The task in this entry is to find, among 12 crystals that contain niobium, one whose density of states near the Fermi level is 0.28 states/eV per atom within 0.02 states/eV per atom. Each candidate is calculated separately with rSCAN in GPAW. Before these calculations I relaxed the crystal structures with a different method, r2SCAN. For every candidate I already have the mean atomic mass, as the following table shows.

```
candidate	structure	mean atomic mass (u)
NbAg	P4/mmm	100.4
HfNbCN	P4/mmm	74.4
TiNbSi2Ge2	C2	57.0
NbAl	Cmmm	59.9
NbW	P4/nmm	138.4
TiNbW2Si4	Pmm2	77.6
Hf3Nb3C4	P3m1	86.2
NbW	Fd-3m	138.4
HfNbW2Mo4	P4/mmm	127.9
NbCu	R-3m	78.2
NbMoSi2Ge2	F222	65.0
NbMo5	P4/mmm	95.4
```

Earlier results for crystals that contain niobium show that those with a higher mean atomic mass mostly have a higher density of states near the Fermi level, and I use this to guide the choice.

I start with NbW (Fd-3m) and obtain 0.65 states/eV per atom.

Since the result lies above the target, I choose a candidate with a lower mean atomic mass. It is Hf3Nb3C4 (86.2 u), and the result is 0.59 states/eV per atom.

To bring the value down I take TiNbSi2Ge2, whose mean atomic mass of 57.0 u is lower. It yields 0.28 states/eV per atom.

This crystal fits 0.28 states/eV per atom, and it ends the search after three runs.